## Searching crystals that contain phosphorus for a given mean nearest-neighbour distance

The target is a mean nearest-neighbour distance of 2.09 Å, with a tolerance of 0.03 Å, among 16 crystals that contain phosphorus. Each candidate is calculated separately with LDA in GPAW.

The following list gives the mean atomic mass of each candidate, known in advance.

```json
[
  {"candidate": "SrLiP", "structure": "P-62m", "mean atomic mass (u)": 41.8},
  {"candidate": "AlGa2AsP2", "structure": "I-4m2", "mean atomic mass (u)": 50.5},
  {"candidate": "Ga4As3P", "structure": "I-42m", "mean atomic mass (u)": 66.8},
  {"candidate": "BaFe2P2", "structure": "I4/mmm", "mean atomic mass (u)": 62.2},
  {"candidate": "Sr2PI", "structure": "R-3m", "mean atomic mass (u)": 83.3},
  {"candidate": "Al2PN", "structure": "P-6m2", "mean atomic mass (u)": 24.7},
  {"candidate": "GaP", "structure": "zinc blende", "mean atomic mass (u)": 50.3},
  {"candidate": "TaNb2P3", "structure": "P-6m2", "mean atomic mass (u)": 76.6},
  {"candidate": "WMoP2I2", "structure": "P-6m2", "mean atomic mass (u)": 99.3},
  {"candidate": "KRh2P2", "structure": "I4/mmm", "mean atomic mass (u)": 61.4},
  {"candidate": "Na4HgP2", "structure": "R-3m", "mean atomic mass (u)": 50.6},
  {"candidate": "ScPO4", "structure": "I4_1/amd", "mean atomic mass (u)": 23.3},
  {"candidate": "AlGa2BP4", "structure": "P-42m", "mean atomic mass (u)": 37.6},
  {"candidate": "Al6GaBP8", "structure": "P1", "mean atomic mass (u)": 30.6},
  {"candidate": "Y4PS3", "structure": "Pm-3m", "mean atomic mass (u)": 60.3},
  {"candidate": "Ga2InP3", "structure": "Imm2", "mean atomic mass (u)": 57.9}
]
```

The choice follows a trend seen in earlier results for crystals that contain phosphorus: those with a higher mean atomic mass mostly have a larger mean nearest-neighbour distance as well.

The search begins with ScPO4, which gives 1.64 Å. The result is below the target, so I moved to a crystal with a higher mean atomic mass, namely AlGa2AsP2 at 50.5 u. It gives 2.37 Å. Drawing a straight line through the last two results gives a mean atomic mass of roughly 40.1 u. The closest remaining match is SrLiP at 41.8 u, with a result of 2.84 Å. The result for SrLiP moved away from the target, against the rule of thumb, so the mean atomic mass is not all that matters here. The search goes on. To bring the value down, the next candidate has a lower mean atomic mass: Al2PN (24.7 u). The result is 2.10 Å. That result is within the tolerance of the target, so this is the crystal the search was after.